Target: a band gap of 2.292 eV for RuO4 (P-43n), within 0.010 eV. Setting to vary: pressure. Each value is calculated with rev-vdW-DF2 in CP2K 2026.2. The atomic positions and cells were first relaxed with r2SCAN+D3(BJ). The setting is limited to a fixed set. It can take 0, 0.5, 1 and 2 GPa, and nothing in between.

The first run is at 0 GPa. It gives 2.388 eV. The first run used the setting at one end of the range, and its value came out too high. Only settings on one side remain, so 0.5 GPa is next. It gives 2.349 eV. From the last two runs, a linear estimate gives about 1.23 GPa. The closest setting we can use is 1 GPa. This gives 2.319 eV. Not far enough yet. The next run goes on to 2 GPa. It gives 2.269 eV. The neighbours 1 GPa and 2 GPa enclose the target of 2.292 eV. Still, neither result is within the tolerance. The best available setting is 2 GPa, with 2.269 eV. A linear estimate places the target at roughly 1.54 GPa.